A band gap of 1.540 eV, with a tolerance of 0.100 eV, is to be found among 11 crystals of 5 elements. Each candidate is calculated separately with PBE+U in GPAW 26.7.0. Prior to these calculations, the geometries were relaxed using another method, PBE. Already known for each candidate is the mean atomic mass, as listed here:

```
candidate      structure  mean atomic mass (u)
Li2Pt4BiAsO8        P4mm                  75.4
Rb2KCr2AgO8        P-3m1                  39.3
CdCo2Sb2P6O24        R-3                  29.8
Li2Cu4BiAsO8        P4mm                  42.5
RbK2Cr2AgO8        P-3m1                  36.0
BaSrCuTeO2        P4/mmm                  74.7
CdFe2Sb2P6O24        R-3                  29.6
HfTiVMoO8             P2                  41.8
CrAgMoBiO8           I-4                  49.4
BaSrCuTeO2          P4mm                  74.7
K3CrAgSeO8          P3m1                  34.6
```

Among crystals of 5 elements, band gap mostly falls as mean atomic mass rises according to earlier results. This trend was used to pick the next candidate.

For RbK2Cr2AgO8, taken as the first candidate, 2.582 eV is obtained.

The value is too high. A candidate with a higher mean atomic mass, CrAgMoBiO8 at 49.4 u, was calculated next and yields 1.559 eV.

This crystal meets the tolerance and is the one that was looked for.